The lattice parameter c of Si3Ge (P3m1) is to reach 6.4175 Å within 0.0008 Å. The share of Ge replaced by As needed is found by calculations with PET-OMat-S in UPET. Of all settings, only 0, 5.56, 11.11 and 25 % can be used for runs.

The first run, at 0 %, gives 6.4204 Å. With the value from the extreme setting too high, the search moves inward to 11.11 %, which gives 6.4144 Å. A straight line through the last two results points to about 5.4 %. The nearest setting, 5.56 %, gives 6.4174 Å. That matches 6.4175 Å within tolerance, and the search stops here, after three runs.